Searching crystals that contain boron for a chosen maximum zone-centre phonon frequency without LO shift

The task: find, among 9 crystals that contain boron, a crystal whose maximum zone-centre phonon frequency without LO shift comes within 30 cm⁻¹ of 490 cm⁻¹. UPET computes one candidate after the other with PET-OMAD-S. Earlier work has calculated the mean nearest-neighbour distance for all candidates. The table lists them.

```json
[
  {"candidate": "BBiAsP (R3m)", "mean nearest-neighbour distance (Å)": 2.17},
  {"candidate": "InBPN (P3m1)", "mean nearest-neighbour distance (Å)": 1.81},
  {"candidate": "SrScB4C4 (P4/m)", "mean nearest-neighbour distance (Å)": 1.75},
  {"candidate": "Li2BC2 (I4/mmm)", "mean nearest-neighbour distance (Å)": 1.73},
  {"candidate": "Al3B3SbN5 (Amm2)", "mean nearest-neighbour distance (Å)": 1.66},
  {"candidate": "HfB (rock salt)", "mean nearest-neighbour distance (Å)": 2.40},
  {"candidate": "BSb (zinc blende)", "mean nearest-neighbour distance (Å)": 2.26},
  {"candidate": "SrHfB4C4 (P4/m)", "mean nearest-neighbour distance (Å)": 1.74},
  {"candidate": "Al6GaBAs8 (P-42m)", "mean nearest-neighbour distance (Å)": 2.35}
]
```

In earlier results for crystals that contain boron, candidates whose mean nearest-neighbour distance is larger mostly have a maximum zone-centre phonon frequency without LO shift that is lower. This guides which one the search tries. For InBPN, the first candidate, the calculation returns 898 cm⁻¹. Too high. We turn to BBiAsP, whose mean nearest-neighbour distance is larger at 2.17 Å, and obtain 621 cm⁻¹. A linear estimate from the last two results points to a mean nearest-neighbour distance near 2.34 Å. The closest candidate left is Al6GaBAs8, at 2.35 Å, which yields 536 cm⁻¹. Since the value lies above the target, we choose HfB for its larger mean nearest-neighbour distance, 2.40 Å. Its result is 494 cm⁻¹. That matches the target of 490 cm⁻¹, and the search ends after four runs.